The task is to find the biaxial strain in the (100) plane at which the volume per atom of Si2GeSnO8 (Imm2) reaches 9.715 Å³, within 0.030 Å³. This is determined by calculations with SevenNet-l3i5 in SevenNet. Calculations are available only at the following settings: -1.2, 0, +1.2 and +2.4 %.

At 0 %, the calculated value is 9.544 Å³. So far the value is too low. It is known that stretching a crystal usually gives it more volume. The next setting is therefore +2.4 %, which gives 9.914 Å³. A straight line through the last two runs reaches the target at about +1.1 %. The nearest available setting is +1.2 %, which gives 9.728 Å³. This meets the target of 9.715 Å³ within the tolerance, and the search stops here.